Which of 16 crystals that contain tin gives a density of 6.3 g/cm³? We accept results within 0.4 g/cm³. Calculations use LAK in VASP 6.6.1, one candidate at a time. For all candidates, the mean atomic mass is known in advance:

```
candidate     structure  mean atomic mass (u)
CsSnF3              R3c                  61.7
Rh7Sn             Fm-3m                 104.9
SnC         zinc blende                  65.4
In3Pd8Sn          P-6m2                 109.5
Al2SnC2           P-3m1                  39.3
Ti3Fe6Sn2C        P-3m1                  60.7
GeSn              I-4m2                  95.7
Pt3Sn        Cu3Au type                 176.0
HfSnS4             Imma                  70.9
Si7Sn                Pm                  39.4
Si2Ge2SnC         I-4m2                  55.4
HfSnO4             Pnc2                  60.2
Si3GeSn2             Cm                  65.7
IrSn             P6/mmm                 155.5
HfSnO4         I4_1/amd                  60.2
SnO2             P6_422                  50.2
```

Earlier results for crystals that contain tin show a trend. Those with a higher mean atomic mass mostly have a higher density. We use this to guide the choice.

Candidate 1 is In3Pd8Sn. It gives 10.1 g/cm³. Since the value is too high, we look for a lower mean atomic mass. HfSnS4 has 70.9 u. It gives 4.9 g/cm³. From a linear estimate, the target sits at a mean atomic mass of about 81.3 u. GeSn (95.7 u) is the closest candidate left. We get 6.4 g/cm³. This crystal meets the target of 6.3 g/cm³ within the tolerance. We stop here, after three runs.